Finding a crystal with a wanted ionisation energy among films with (11-20) faces that contain tin

The task is to pick from 11 films with (11-20) faces that contain tin the one whose ionisation energy is 5.176 eV, to within 0.020 eV. Each candidate in turn is calculated with r2SCAN, using the unnamed plane-wave code. Before these calculations, each structure was relaxed with PBEsol.

The band gap of every candidate is known from earlier calculations. The table lists them.

```
candidate          crystal structure              film  band gap (eV)
SiGe2Sn(11-20)                  P3m1   6.2 Å, H-capped          2.098
Ge3Sn(11-20)                    P3m1   4.2 Å, H-capped          2.828
Sn(11-20)                        R-3  12.7 Å, H-capped          0.272
Si3GeSn2C4(11-20)                R3m             3.4 Å          0.947
SiGeSn2(11-20)                   R3m   6.4 Å, H-capped          1.331
CdSnSb2(11-20)                   R3m             4.6 Å          0.858
Ge2Sn(11-20)                    P3m1   8.5 Å, H-capped          1.002
Si3GeSnC3(11-20)                 R3m             6.7 Å          0.402
SnPb4Se5(11-20)                 R-3m             4.3 Å          1.625
GeSn(11-20)                     P3m1   6.5 Å, H-capped          1.109
SiGeSn(11-20)                   P3m1   4.2 Å, H-capped          2.151
```

For films with (11-20) faces that contain tin, earlier results show that a larger band gap mostly goes with a higher ionisation energy. This guides the choice.

Starting with Si3GeSn2C4(11-20), we obtain 4.876 eV. The result falls short of the target, so a larger band gap is needed. SiGe2Sn(11-20) has 2.098 eV and gives 5.172 eV. So this crystal is the one. The search took two runs.